# A target transverse speed of sound among crystals of space group P4/mmm

This search goes through 13 crystals of space group P4/mmm to find a transverse speed of sound of 1.07 km/s, within 0.10 km/s. One candidate is calculated at a time, using MACE-MPA-0 in MACE.

Previous calculations provide the mean nearest-neighbour distance for all candidates:

| candidate | mean nearest-neighbour distance (Å) |
|---|---|
| SrSnPb2 | 3.526 |
| KTlI2 | 3.739 |
| MnGe3TeSe3 | 2.838 |
| CoWSi2Ge2 | 2.520 |
| Cu5Ag | 2.569 |
| MgCdO2 | 2.288 |
| CaMgTi2P4 | 2.614 |
| TiSnPb2O6 | 2.153 |
| Y2ZnRh | 3.015 |
| Y2ScAlO6 | 2.049 |
| KLaZr2O6 | 2.249 |
| BaSrTa2O6 | 2.208 |
| SrMgS2 | 2.862 |

Among crystals of space group P4/mmm, a larger mean nearest-neighbour distance mostly goes with a lower transverse speed of sound, according to earlier results. The search uses this as a guide.

1. The search starts with SrSnPb2, which gives 1.45 km/s.
2. That is too high, so the next candidate has a larger mean nearest-neighbour distance: KTlI2, with 3.739 Å. It gives 1.13 km/s.

The result meets the target value 1.07 km/s. This crystal is the one sought, found after two runs.